Target for this search: a minimum direct gap of 1.99 eV for AlGaAsP (Pmm2), within 0.01 eV, set by choosing the strain along [010] under uniaxial stress. The runs are done with G0W0@PBE in VASP. The crystal structures used here had been relaxed beforehand with PBEsol. Runs are possible only at the following settings: -2.4, -1.6, -0.8 and 0 %.

The search begins at 0 %, which gives 2.08 eV.

Starting from an end setting gave a result that is too high. The search therefore proceeds in the one direction left open, to -0.8 %, where the result is 2.00 eV. The search is complete after two runs, since the value meets the tolerance.